We search among 10 crystals that contain silicon for one with a formation energy of -0.4179 eV/atom within 0.0900 eV/atom, computing one candidate at a time with SevenNet-0 in SevenNet 0.13.0.

For each candidate we already know the mean atomic mass, given below:

| candidate | mean atomic mass (u) |
|---|---|
| HfSiO4 (C2/m) | 45.10 |
| Pd7PtSi4 (Pmm2) | 87.70 |
| SiGe (Cm) | 50.36 |
| ZrVSi4 (P2/c) | 42.42 |
| Si3GeO8 (Pmmm) | 23.74 |
| NiRuSiGe (Pmn2_1) | 65.12 |
| PtSi (Pnma) | 111.58 |
| SiSn (Cm) | 73.40 |
| ZrSiSn2O8 (P3m1) | 40.39 |
| SnSiO4 (P2) | 35.13 |

Among crystals that contain silicon, a higher mean atomic mass mostly goes with a higher formation energy, according to earlier results. We use this to pick the next candidate. Candidate one is SnSiO4, which yields -2.0739 eV/atom. Since the result is too low, we go to a higher mean atomic mass: SiSn, at 73.40 u, gives 0.1490 eV/atom. A straight line through the two latest results points to a mean atomic mass near 63.64 u. Of the candidates left, NiRuSiGe (65.12 u) fits best. It gives -0.4673 eV/atom. That is within the tolerance, so the search has found its crystal.